# Screening crystals of space group P3m1 for a target density

Our task is to find, among 10 crystals of space group P3m1, a crystal whose density is 3.191 g/cm³, within 0.200 g/cm³. Each candidate is calculated in turn with r2SCAN+SOC, using the unnamed plane-wave code. The following table gives the mean atomic mass of all candidates, known before the search begins.

```json
[
  {"candidate": "ZnCd2S3", "mean atomic mass (u)": 64},
  {"candidate": "ZnCd2Se3", "mean atomic mass (u)": 88},
  {"candidate": "GaAlP2", "mean atomic mass (u)": 40},
  {"candidate": "PdTeSe", "mean atomic mass (u)": 104},
  {"candidate": "ZnCd2Te3", "mean atomic mass (u)": 112},
  {"candidate": "Sc3Ga5N8", "mean atomic mass (u)": 37},
  {"candidate": "B2PN", "mean atomic mass (u)": 17},
  {"candidate": "V3Al2WC2", "mean atomic mass (u)": 52},
  {"candidate": "VMo2SiC4", "mean atomic mass (u)": 40},
  {"candidate": "Ti3TaAl2N2", "mean atomic mass (u)": 51}
]
```

Earlier results for crystals of space group P3m1 show that those with a higher mean atomic mass mostly have a higher density. We use this to guide the choice. First we calculate VMo2SiC4 and find 5.588 g/cm³. Since we are above the target, we choose a crystal with a lower mean atomic mass. B2PN, at 17 u, gives 3.145 g/cm³. The search is finished, since this crystal comes close enough to 3.191 g/cm³. It took two runs.